Here, 10 crystals of three elements are candidates for a Debye temperature of 576.7 K, with a tolerance of 10.0 K. Their Debye temperatures are calculated singly with PET-MAD-S 1.6, run in UPET, until one fits.

The following table gives the mean nearest-neighbour distance for every candidate, taken from earlier calculations.

| candidate | mean nearest-neighbour distance (Å) |
|---|---|
| HfMoN2 (Pnnm) | 2.2330 |
| KTlCl2 (P-3m1) | 3.1657 |
| TiSO4 (Cmmm) | 1.9154 |
| Al4BiSb3 (Pmm2) | 2.6880 |
| Be2PbP2 (P-3m1) | 2.3871 |
| KClF4 (I4/mcm) | 1.9786 |
| Ta4As3P (C2) | 2.5702 |
| Si2Ge9C5 (Pm) | 1.9669 |
| Si2Ge3C7 (Cm) | 1.7265 |
| TaW2N3 (P-6m2) | 2.1889 |

The choice of candidates is guided by a trend seen in earlier results for crystals of three elements, in which a larger mean nearest-neighbour distance is mostly accompanied by a lower Debye temperature.

Beginning with KTlCl2, the Debye temperature is found to be 161.4 K. The result falls short of the target, and the search turns to a smaller mean nearest-neighbour distance. The choice is TaW2N3, at 2.1889 Å, which yields 427.8 K. Since the value is too low, the next candidate should have a smaller mean nearest-neighbour distance. Si2Ge3C7, with 1.7265 Å, gives 586.4 K. This is the crystal the search was meant to find, and it took three runs to reach it.